Selection of a crystal with a given transverse speed of sound from crystals of two elements

Among 10 crystals of two elements, a crystal with a transverse speed of sound of 5.236 km/s (tolerance 0.100 km/s) is sought. Candidates are calculated one after the other with PBEsol using CP2K. For each candidate, the mean atomic mass is available in advance, as shown below.

| candidate | structure | mean atomic mass (u) |
|---|---|---|
| NbMo2 | CdI2 type | 94.94 |
| NbGe2 | I4/mmm | 79.39 |
| SrIn2 | P6/mmm | 105.75 |
| AuSn | CsCl type | 157.84 |
| IrO2 | Pa-3 | 74.74 |
| LaB6 | Pm-3m | 29.11 |
| InN | rock salt | 64.41 |
| RbN3 | R-3m | 31.87 |
| AlCo | CsCl type | 42.96 |
| AuSn | Cmmm | 157.84 |

For crystals of two elements, a lower transverse speed of sound has mostly been found together with a higher mean atomic mass in earlier results, and candidates are chosen on this basis.

For NbMo2, the first candidate, a transverse speed of sound of 3.264 km/s is calculated. The value falls short of the target. Next, RbN3 is chosen for its lower mean atomic mass (31.87 u), and 1.327 km/s is obtained. Contrary to the rule of thumb, the result for RbN3 moved away from the target. The mean atomic mass is therefore not a sufficient guide, and the search is continued. Since the result is too low, a lower mean atomic mass is required. The candidate LaB6 (29.11 u) gives 5.179 km/s. The crystal sought is LaB6, with a value of 5.179 km/s.